A target transverse speed of sound among crystals that contain phosphorus

The aim is to find, among 11 crystals that contain phosphorus, one with a transverse speed of sound of 2.8 km/s (tolerance 0.1 km/s). Each candidate is calculated in turn with PET-MAD-S 1.6 in UPET 0.3.1. From earlier calculations, the candidates have the following mean nearest-neighbour distances:

```
candidate    structure  mean nearest-neighbour distance (Å)
Y4P2S3           P-43m                               2.6744
K2Pb2SbP          P3m1                               3.0402
InB3P4           P-43m                               2.1026
Al3Ga2AsP4         R3m                               2.3745
Ga3In3AsP5        P3m1                               2.4364
Al4SbAsP2          R3m                               2.4289
Ga2In2SbP3         R3m                               2.4757
Ga4InP5             Cm                               2.3741
Hf2AsP        P6_3/mmc                               2.6057
CdPbAsP     I2_12_12_1                               2.6072
GaIn5SbP5         Pmm2                               2.5421
```

Following earlier results for crystals that contain phosphorus, in which a larger mean nearest-neighbour distance mostly came with a lower transverse speed of sound, the choice is made accordingly. First up is K2Pb2SbP: 1.7 km/s. Too low. Next is CdPbAsP, with the smaller mean nearest-neighbour distance of 2.6072 Å, giving 1.8 km/s. Below the target, hence Ga4InP5 next, whose mean nearest-neighbour distance of 2.3741 Å is smaller. Result: 3.2 km/s. A straight line through the last two results puts the target at a mean nearest-neighbour distance of about 2.4407 Å. Closest among those left is Ga3In3AsP5 (2.4364 Å), which gives 2.8 km/s. That is within tolerance. This crystal is the one looked for, and the search ends.